Screening films with (001) faces for a given ionisation energy

The aim is to find which of 12 films with (001) faces has an ionisation energy of 6.310 eV, within 0.100 eV. The ionisation energy is calculated for one candidate at a time with PBEsol in Quantum ESPRESSO.

From earlier calculations, the mean nearest-neighbour distance of each candidate is known. The values are given in the following table.

```
candidate     crystal structure    film  mean nearest-neighbour distance (Å)
AgReO4(001)              I4_1/a  11.3 Å                               1.8584
ZnSiO3(001)                C2/m  11.0 Å                               1.7685
TiSiO4(001)                P2/c   6.7 Å                               1.7941
SiO2(001)              P4_32_12   5.3 Å                               1.5676
SnO2(001)                rutile   8.0 Å                               2.0076
KF(001)               rock salt  16.0 Å                               2.6340
HfO2(001)                P2_1/c   7.8 Å                               1.9881
ZrSO(001)                 P2_13   8.5 Å                               2.1559
NiWO4(001)                 P2/c   7.4 Å                               1.8408
TiO2(001)                rutile   7.4 Å                               1.8644
MgZr2O5(001)               Cmcm   5.2 Å                               1.9350
YN(001)               rock salt   7.3 Å                               2.3506
```

The choice was guided by earlier results for films with (001) faces, in which a larger mean nearest-neighbour distance mostly comes with a lower ionisation energy. For the first candidate, ZrSO(001), the result is 4.880 eV. The value is under the target. Next is NiWO4(001), whose mean nearest-neighbour distance is smaller, at 1.8408 Å. The result is 6.256 eV. The result matches the target of 6.310 eV, so this is the crystal sought. The search took two runs.